# Screening crystals of the Cu3Au type that contain palladium for a given formation energy

Using the unnamed code with r2SCAN, we calculate the formation energy of 13 crystals of the Cu3Au type that contain palladium one by one until one comes to −0.8864 eV/atom, within 0.0400 eV/atom. For each candidate, the volume per atom is known from earlier calculations and is shown below.

| candidate | volume per atom (Å³) |
|---|---|
| PdPt3 | 15.152 |
| HfPd3 | 15.774 |
| TiPd3 | 14.746 |
| Cu3Pd | 12.379 |
| ScPd3 | 15.688 |
| Ni3Pd | 11.739 |
| PdRu3 | 13.802 |
| Au3Pd | 16.834 |
| MnPd3 | 14.854 |
| PdIr3 | 14.347 |
| AuPd3 | 15.549 |
| MgPd3 | 15.191 |
| Cd3Pd | 18.543 |

Candidates are chosen using a trend seen in earlier results for crystals of the Cu3Au type that contain palladium. Those with a larger volume per atom mostly show a lower formation energy. The first candidate is TiPd3, and its formation energy comes out as −0.6606 eV/atom. The result exceeds the target. We move to a larger volume per atom and take ScPd3 (15.688 Å³), which yields −0.8836 eV/atom. This crystal falls within the tolerance and is therefore the match. The search took two runs.